# Search among crystals that contain scandium for a target formation energy

Goal: find among 14 crystals that contain scandium a crystal whose formation energy is -3.16 eV/atom, within 0.10 eV/atom. Each candidate was calculated separately with PBE in VASP.

Values of mean nearest-neighbour distance for all candidates were available from earlier calculations:

| candidate | structure | mean nearest-neighbour distance (Å) |
|---|---|---|
| Sc2Nb2AgAu | Cm | 2.96 |
| ScAgO2 | R3m | 2.13 |
| Sc2AlInN4 | Pmmm | 2.17 |
| LaScSb4 | Amm2 | 3.15 |
| LiScC2 | P4/nmm | 1.77 |
| YSc3N | Pm-3m | 2.52 |
| Sc2Si2O7 | C2/m | 1.72 |
| ScAlO3 | cubic perovskite | 1.97 |
| Sc3CuRu2 | P-3m1 | 2.78 |
| ScInO3 | P6_3/mmc | 2.11 |
| Sc2SnPbO6 | Pmn2_1 | 2.14 |
| ScAlGaInS6 | Cm | 2.39 |
| Sc2TaNbO8 | Cm | 1.96 |
| LuScAl2O6 | R3 | 1.95 |

Among crystals that contain scandium, a larger mean nearest-neighbour distance had mostly gone with a higher formation energy in earlier results, and we chose candidates accordingly. The search began with ScAlGaInS6. Its formation energy was -0.93 eV/atom. This was too high, so a crystal with a smaller mean nearest-neighbour distance came next: Sc2Si2O7, whose mean nearest-neighbour distance is 1.72 Å. It gave -3.17 eV/atom. The target was met by Sc2Si2O7 at -3.17 eV/atom.